### Finding the share of Na replaced by Li that gives NaCl (rock salt) a chosen volume per atom

Calculations with PBE in Quantum ESPRESSO seek the share of Na replaced by Li at which the volume per atom of NaCl (rock salt) equals 20.4 Å³, within 0.3 Å³. Runs can be made at 0, 25, 50, 75 and 100 % only.

A first calculation at 75 % yields 18.9 Å³.

The value is below the target. The direction is not yet known, so a second run follows at 50 %. The result is 20.5 Å³.

The value is within the tolerance of the target, so the search stopped.